**Search over biaxial strain in the (001) plane for the density of Cd2Bi2S4IBr (Cm)**

This search looks for the biaxial strain in the (001) plane at which the density of Cd2Bi2S4IBr (Cm) comes to 6.368 g/cm³, to within 0.010 g/cm³. PBEsol calculations, run in VASP 6.6.1. We can compute at 0, +1.2, +2.4 and +3.6 %, and at no setting in between.

The starting run, at 0 %, yields 6.442 g/cm³.

Current result: too high. Because stretching a crystal usually lowers its density, +1.2 % is the setting to try next. The run gives 6.362 g/cm³. That meets the target of 6.368 g/cm³ within tolerance. Search closed after two runs.